We look for the share of Zn replaced by Mg that gives Zn3CdO4 (Amm2) a lattice parameter c of 8.4111 Å, within 0.0010 Å. Each run is a MACE-MPA-0 calculation in MACE. Runs were possible at a fixed set of settings only. These were 0, 33.3, 66.7 and 100 %.

The search begins at 66.7 %, with a result of 8.3178 Å.

The result is below the target. We need a second point to learn the direction. At 0 %, we get 8.4110 Å. The target is reached, and the search ends after two runs.